Which of 10 crystals that contain oxygen has a volume per atom of 9.406 Å³, to within 0.600 Å³? Candidates are calculated one after another with r2SCAN in VASP. The following table lists the candidates together with their mean atomic mass, which is already known.

```
candidate	structure	mean atomic mass (u)
CdSnO3	R32	55.82
Li2SiO3	Cmc2_1	14.99
LiAlSn2O6	Pmm2	36.73
TaNbW2S7O	Cm	73.50
MgCdO2	R-3m	42.18
InAgO2	P6_3/mmc	63.67
Ca4BiAsO	Cmcm	65.74
BeO	rock salt	12.51
HfO2	P3_221	70.16
KAs4ClO6	P6/mmm	39.19
```

For crystals that contain oxygen, previous results show a tendency for the volume per atom to be larger where the mean atomic mass is higher. This is used to guide the search. LiAlSn2O6 is taken as the starting candidate, and its volume per atom is found to be 12.125 Å³. That is too high, so the next candidate has a lower mean atomic mass: Li2SiO3, at 14.99 u. It gives 9.719 Å³. The result is within the tolerance, and the search ends with this crystal.